To find which of 14 scandium-doped crystals that contain oxygen has a change in volume per atom of -0.91 % within 0.20 %, candidates are calculated one at a time with MACE-MPA-0 in MACE. Earlier calculations provide the distance to the site's neighbours for all candidates, shown in the table.

| candidate | crystal structure | defect | mean distance to neighbours (Å) |
|---|---|---|---|
| ZrGeO4 | I4_1/a | Sc-doped, cell of 24 atoms | 2.25 |
| MgO2 | Pa-3 | Sc-doped, cell of 48 atoms | 2.13 |
| WO3 | P6/mmm | Sc-doped, cell of 24 atoms | 2.07 |
| Al3GaO6 | R3 | Sc-doped, cell of 40 atoms | 2.08 |
| CaWO4 | I4_1/a | Sc-doped, cell of 48 atoms | 2.29 |
| InGaZnO4 | R3m | Sc-doped, cell of 28 atoms | 2.17 |
| GaIn3O6 | R3 | Sc-doped, cell of 40 atoms | 2.16 |
| Ga3InO6 | R3 | Sc-doped, cell of 40 atoms | 2.14 |
| CeZr3O8 | Amm2 | Sc-doped, cell of 24 atoms | 2.30 |
| AlAgO2 | R-3m | Sc-doped, cell of 28 atoms | 2.10 |
| ZrHfO4 | I-4m2 | Sc-doped, cell of 30 atoms | 2.13 |
| MgTiB2O6 | R-3 | Sc-doped, cell of 40 atoms | 2.12 |
| HfTi2WO8 | Cmm2 | Sc-doped, cell of 24 atoms | 2.11 |
| BaZrO3 | I4/mcm | Sc-doped, cell of 30 atoms | 2.14 |

For scandium-doped crystals that contain oxygen, earlier results suggest that the change in volume per atom is mostly smaller where the distance to the site's neighbours is larger. The choice of candidates follows this trend.

The calculation for Sc-doped HfTi2WO8, the first candidate, gives 1.54 %. That is too high, so a crystal with a larger distance to the site's neighbours comes next: Sc-doped InGaZnO4, whose distance to the site's neighbours is 2.17 Å. It gives -0.93 %. With this result the target is met, and the search among the crystals is complete.